Films that contain zinc with a given ionisation energy

Which of 8 films that contain zinc has an ionisation energy of 5.365 eV, within 0.100 eV? The ionisation energy is calculated for one candidate at a time with PW91 in SIESTA. Structural relaxation preceded the calculations and was done with PBE. For each candidate, the band gap from earlier calculations is as follows.

\begin{tabular}{lrrr}
\hline
candidate & crystal structure & film & band gap (eV) \\
\hline
Zn5SeS4(11-20) & R3m & 3.9 Å & 3.2 \\
MgZn2SeS2(11-20) & P3m1 & 4.0 Å & 3.1 \\
ZnWO4(001) & P2/c & 5.0 Å & 3.8 \\
Mg5ZnO6(100) & C2/m & 4.5 Å & 0.6 \\
ZnBeO2(11-20) & P3m1 & 8.9 Å & 2.6 \\
CaZn2As2(10-11) & P-3m1 & 12.9 Å & 0.9 \\
ZnSiN2(11-20) & R3m & 9.3 Å & 1.2 \\
ZnP2O6(001) & C2/c & 4.7 Å & 2.9 \\
\hline
\end{tabular}

Among films that contain zinc, a larger band gap has mostly gone with a higher ionisation energy in earlier results. The choice of candidates follows this rule.

The first candidate, Zn5SeS4(11-20), gives an ionisation energy of 6.217 eV. To lower the result, ZnBeO2(11-20), with a smaller band gap of 2.6 eV, is calculated next: 5.907 eV. Too high, so the search turns to a smaller band gap, choosing ZnSiN2(11-20) (1.2 eV), which gives 5.300 eV. This meets the target of 5.365 eV within the tolerance, so the crystal is the one looked for.